# Adjustment of the volume per atom of VNi2Pd3SiGe2 (Pm) by variation of biaxial strain in the (001) plane

The target is a volume per atom of 13.383 Å³ ± 0.020 Å³ for VNi2Pd3SiGe2 (Pm). The biaxial strain in the (001) plane is varied, and each setting is evaluated with PBEsol in VASP. Runs can be carried out at -2.4, -1.2, 0, +1.2 and +2.4 % and at no other settings.

An initial calculation at -1.2 % resulted in 13.442 Å³.

Because stretching a crystal usually gives it more volume, a result that is too high indicates on which side the next setting lies. -2.4 % was therefore run, giving 13.339 Å³. Between -2.4 % and -1.2 %, two adjacent settings, the target of 13.383 Å³ is crossed, but neither result is close enough to it. The nearest value is 13.339 Å³, for -2.4 %. By linear interpolation, the target would be reached at about -1.9 %.